At which pressure does the lattice parameter c of AlBiS3 (R3c) come to 16.155 Å, within a tolerance of 0.010 Å? To answer this, a series of LDA calculations was run in GPAW. Calculations are available only at 0, 0.5, 1 and 1.5 GPa, so the answer can be given only in terms of these settings.

A first calculation at 0 GPa gives a value of 16.360 Å.
The present value is too high. Given that pressure usually shortens the lattice parameters, the appropriate step is towards 1 GPa, and the run at that setting returned 16.223 Å.
A straight line through the last two runs reaches the target at about 1.50 GPa. The nearest available setting is 1.5 GPa, which gives 16.157 Å.
The result is thus within the tolerance, which concludes the search after three runs.